# Dependence of the density of CdSnO2 (Cm) on share of Cd replaced by Zn

Calculations with SevenNet-l3i5+D3(BJ), performed in SevenNet, were used to establish at which share of Cd replaced by Zn the density of CdSnO2 (Cm) came to 5.447 g/cm³ within a tolerance of 0.020 g/cm³. The calculations were restricted to 0, 33.3, 66.7 and 100 %, and no other settings were available.

The first run, at 33.3 %, gave 5.678 g/cm³.

This was higher than the target. A single result did not show in which direction to move, so the calculation was repeated at 66.7 %, which gave 5.591 g/cm³.

Continuing in the same direction, the next calculation was carried out at 100 % and gave 5.452 g/cm³.

This value satisfied the tolerance set for the target, and the search finished after three runs in total.